### Screening films with (001) faces that contain oxygen by electron affinity

The task: find, among 9 films with (001) faces that contain oxygen, a crystal whose electron affinity equals 4.31 eV to within 0.10 eV. PBE calculations in CP2K 2026.2 handle one candidate at a time. We take the crystal structures from an earlier relaxation with PBEsol.

For each candidate, the table gives the band gap known from earlier calculations.

```
candidate	crystal structure	film	band gap (eV)
NbAlO4(001)	C2/m	18.5 Å	3.247
SnO2(001)	Pa-3	10.2 Å	0.594
Hf2SeO3(001)	–	10 Å, Se at the surface	2.309
MgHf2O5(001)	Cmcm	10.4 Å	3.747
ScTaO4(001)	P2/c	10.2 Å	3.375
TaNO(001)	P2_1/c	5.1 Å	2.005
Hf2SO3(001)	–	10 Å, S at the surface	2.716
Ag2CO3(001)	P2_1/m	14.8 Å	0.856
HfTiO4(001)	P2_1	10.1 Å	2.653
```

To choose candidates, we use a trend from earlier results: among films with (001) faces that contain oxygen, a larger band gap mostly comes with a smaller electron affinity.

1. First we compute SnO2(001) and find an electron affinity of 6.96 eV.
2. The value lies above the target, so the next candidate has a larger band gap: HfTiO4(001) at 2.653 eV, giving 1.78 eV.
3. A straight line through the last two results places the target at a band gap of about 1.647 eV. Among the remaining candidates, TaNO(001) comes nearest, with 2.005 eV, and gives 4.84 eV.
4. A linear estimate from the last two results suggests a band gap of roughly 2.117 eV. The closest remaining candidate is Hf2SeO3(001) (2.309 eV), which yields 4.53 eV.

The results so far and the search rule put the band gap of the wanted crystal between 2.309 eV and 2.653 eV. No untried candidate falls in that range, so the search ends without a match. The closest result belongs to Hf2SeO3(001), with 4.53 eV.